# Search among films with (11-20) faces that contain tin for a given electron affinity

Among 9 films with (11-20) faces that contain tin, one with an electron affinity of 3.87 eV, within 0.03 eV, is sought. The electron affinity is obtained with PBE in GPAW, one candidate per run.

Earlier calculations give the band gap for every candidate, as shown in the following table.

```
candidate          crystal structure             film  band gap (eV)
SiSn3(11-20)                     R3m  9.0 Å, H-capped           0.76
CdSnTe2(11-20)                  R-3m            8.9 Å           0.36
Si2GeSn(11-20)                   R3m  8.2 Å, H-capped           1.13
ZnSnN2(11-20)                    R3m            8.5 Å           0.18
Si2GeSnC2(11-20)                P3m1            3.5 Å           0.58
Ge4SnC(11-20)                   P3m1            7.8 Å           0.17
Ge2Sn(11-20)                    P3m1  6.4 Å, H-capped           0.89
SnC(11-20)                  wurtzite  5.4 Å, H-capped           2.93
ScTaPd2Sn2(11-20)                R3m            4.5 Å           0.23
```

The candidates are films with (11-20) faces that contain tin. For such films with (11-20) faces that contain tin, earlier results link a larger band gap with a smaller electron affinity in most cases. The choice relies on this link. The first candidate is SnC(11-20), with an electron affinity of 2.08 eV. To bring the value up, Ge2Sn(11-20) is calculated next, with a smaller band gap of 0.89 eV. It yields 3.78 eV. Fitting a straight line to the last two points gives a target band gap near 0.78 eV. SiSn3(11-20), with 0.76 eV, is the nearest candidate left and gives 3.85 eV. The result matches the target of 3.87 eV within the tolerance, so this crystal is the one sought.